### Mean nearest-neighbour distance of crystals that contain hafnium: search for a target value

Calculations with CHGNet 0.3.0 in the chgnet package determine the mean nearest-neighbour distance of 13 crystals that contain hafnium, one at a time, until one comes to 2.235 Å, within 0.020 Å.

The candidates and their known mean atomic masses are:

```
candidate,structure,mean atomic mass (u)
HfSnO4,P2_12_12,60
Zr2HfGeO8,Pmm2,47
Zr3HfO8,P-4m2,48
Hf3SnO8,P-4m2,65
Hf2Ti3CN4,I4mm,57
Hf3TiN4,Pm-3m,80
HfSnO4,R-3m,60
HfCoP,Pnma,89
Ba2SrHf3O9,P4/mmm,69
HfPbO3,Pbam,87
HfMoSi,Pnma,101
Zr3HfS8,P1,59
HfFe2,P6_3/mmc,97
```

Earlier results for crystals that contain hafnium show that those with a higher mean atomic mass mostly have a larger mean nearest-neighbour distance. This trend guided the choice of candidates. The first candidate is Zr3HfO8, with a mean nearest-neighbour distance of 2.086 Å. Too low, so the search moves to a higher mean atomic mass. HfSnO4 (P2_12_12), with 60 u, gives 2.055 Å. With HfSnO4 (P2_12_12), the result moves the wrong way despite the rule of thumb, so the mean atomic mass does not explain everything. The search proceeds. Since the value is below the target, Hf3TiN4 is chosen for its higher mean atomic mass of 80 u. Its result is 2.239 Å. This crystal meets the target of 2.235 Å, so the search stops here.